**Searching among crystals of space group Fm-3m for a given longitudinal speed of sound**

The task: find which of 13 crystals of space group Fm-3m reaches a longitudinal speed of sound of 3.7 km/s, within 0.1 km/s, calculating one candidate at a time with PBE in VASP 6.6.1.

For each candidate, the volume per atom is known from earlier calculations:

\begin{tabular}{lr}
\hline
candidate & volume per atom (Å³) \\
\hline
ZrZn3 & 16.5 \\
Ca2OsH6 & 10.5 \\
Mg7Nb & 21.2 \\
Cs2GaTlF6 & 20.3 \\
Cs2GeF6 & 21.5 \\
CrMo3 & 14.8 \\
K2SiF6 & 15.7 \\
Sr6BiAsN2 & 28.0 \\
Ba2GdSbO6 & 15.8 \\
Ba2BiSbO6 & 16.3 \\
Rb2TeBr6 & 37.9 \\
CsRbCd2F6 & 18.6 \\
Rb2CdHgF6 & 19.0 \\
\hline
\end{tabular}

The choice is guided by earlier results for crystals of space group Fm-3m: where the volume per atom is larger, values of longitudinal speed of sound are mostly lower.

1. The first candidate is Ca2OsH6, with a longitudinal speed of sound of 4.9 km/s.
2. This is above the target. A candidate with a larger volume per atom should help, and ZrZn3 has one, at 16.5 Å³. Its result is 4.3 km/s.
3. By a straight line through the last two points, the target lies at a volume per atom near 22.5 Å³. The closest candidate left, Cs2GeF6 at 21.5 Å³, yields 2.4 km/s.
4. A linear estimate from the last two results points to a volume per atom of about 18.1 Å³. The nearest remaining candidate is CsRbCd2F6, at 18.6 Å³, which gives 4.2 km/s.
5. A straight line through the last two results puts the target at a volume per atom of about 19.4 Å³. Of the crystals left, Rb2CdHgF6 comes nearest (19.0 Å³), and it gives 3.8 km/s.

This crystal is the one looked for, found after five runs.